Which of 15 films that contain lithium has an ionisation energy of 5.79 eV, to within 0.10 eV? The ionisation energy is calculated for one candidate after another with PBEsol in Quantum ESPRESSO 7.5. Earlier calculations already provide band gap for all candidates, summarised in this table.

```
candidate          crystal structure                     film  band gap (eV)
Li2Ga2S3O(11-20)                   –    8 Å, O at the surface            2.2
Li3AlGa2O6(010)                 C2/m                    4.3 Å            2.1
LiMgN(001)                      Pnma                   10.0 Å            0.4
Li2VAlO4(100)                   Pmmn                    6.1 Å            0.2
NaLi9O5(311)                       –  14 Å, Na at the surface            1.6
Li4NF(001)                    I4_1/a                    4.9 Å            0.8
Li2HfO3(010)                    C2/c                   13.4 Å            3.2
Li2SnO3(100)                  Cmc2_1                   10.1 Å            2.3
LiScS2(11-20)                  P-6m2                    8.7 Å            1.5
Na2LiN3O6(010)                  Imm2                    5.1 Å            2.4
CaLi2SiO4(100)                 I-42m                    5.0 Å            3.6
Rb2LiRhCl6(10-10)              P-3m1                   17.9 Å            1.6
LiScTe2(11-20)                   R3m                    6.9 Å            1.1
Li3N(10-10)                   P6/mmm                   12.5 Å            0.9
Li2GeO3(110)                  Cmc2_1                   14.3 Å            3.4
```

Earlier results for films that contain lithium show that those with a larger band gap mostly have a higher ionisation energy. This guides the choice among the candidates.

Starting with Li2SnO3(100), the calculation gives 6.20 eV.

Too high. Next is Li3AlGa2O6(010), whose band gap of 2.1 eV is smaller, with a result of 5.37 eV.

Since the result is too low, Li2Ga2S3O(11-20) is chosen next for its larger band gap of 2.2 eV, and it gives 5.78 eV.

This crystal is the one that was looked for, and the search ends here.